Calculations with PBEsol in Elk 10.4.9 are used to find, among 13 crystals that contain lithium, one whose band gap is 1.581 eV within 0.090 eV. Candidates are taken one at a time. The geometries were taken from an earlier relaxation with r2SCAN.

The table below gives the known mean atomic mass of each candidate.

| candidate | structure | mean atomic mass (u) |
|---|---|---|
| LiNbSe3 | R-3c | 67.35 |
| LiInSe2 | R-3m | 69.93 |
| Li2O | antifluorite | 9.96 |
| LiIn | CsCl type | 60.88 |
| Li2AgBi | F-43m | 82.68 |
| Li3N | P6/mmm | 8.71 |
| LiIn | R-3m | 60.88 |
| LiNbO3 | cubic perovskite | 29.57 |
| LiCdCl3 | cubic perovskite | 45.14 |
| LiInO2 | R-3m | 38.44 |
| LiIn | Fd-3m | 60.88 |
| LiLa2Rh2 | P4/mbm | 98.12 |
| LiInS2 | R-3m | 46.47 |

In earlier results for crystals that contain lithium, a smaller band gap was mostly found where the mean atomic mass was higher. This relation, limited to crystals that contain lithium, is used to select candidates. Beginning with LiLa2Rh2, the result is 0.000 eV. Too low, so the search moves to a lower mean atomic mass. LiNbSe3, at 67.35 u, yields 0.000 eV. The result is below the target, which points to a crystal with a lower mean atomic mass. LiInO2, whose mean atomic mass is 38.44 u, gives 2.333 eV. A linear estimate based on the last two results puts the required mean atomic mass at about 47.76 u. The nearest candidate left is LiInS2, with 46.47 u, and the calculation gives 1.609 eV. This crystal matches the target within the tolerance and is the one sought.